Finding the share of O replaced by N at which Ta2O5 (Cmmm) reaches a target gap between filled and empty levels

The aim of this part is to find the share of O replaced by N at which the gap between filled and empty levels of Ta2O5 (Cmmm) reaches 0.400 eV, to within 0.090 eV, using PBEsol calculations in Quantum ESPRESSO 7.5. Only the settings 0, 5, 10 and 20 % were available for the runs.

Starting at 0 %, the calculation returns 2.150 eV.

Run one used an end setting and came out too high. That leaves settings on one side only. Next is 10 %, which gives 0.396 eV. This value is sufficiently close to the target, and so no further runs were needed.